The goal is to find the biaxial strain in the (001) plane that gives Si3Sn (P-4m2) a strain normal to the plane of -1.29 %, within 0.10 %. Calculations with PBE in CP2K 2026.2 are used for this. Results can be computed for -1.6, -0.8, +0.8 and +1.6 %, but not for any other setting.

A first run is made at +0.8 %. It gives -0.62 %.

So far the result is too high. Since a crystal that is stretched in a plane usually gets thinner across it, the next setting should be +1.6 %. The run with +1.6 % gives -1.24 %.

This is within the tolerance. The search is complete.